Using r2SCAN in VASP 6.6.1, runs at several settings of biaxial strain in the (001) plane are made until the mean nearest-neighbour distance of TaMo3CN (Cm) lies within 0.0004 Å of 2.1160 Å. Only the following settings are available: 0, +0.75, +1.5 and +2.25 %.

Starting at 0 %, the result is 2.1140 Å. The value so far is too low. Since stretching a crystal usually moves its atoms apart, the next setting is +1.5 %, which gives 2.1189 Å. Drawing a straight line through the last two results puts the target at about +0.61 %, so +0.75 % is run next and gives 2.1159 Å. This meets the target: +0.75 % gives 2.1159 Å, after three runs.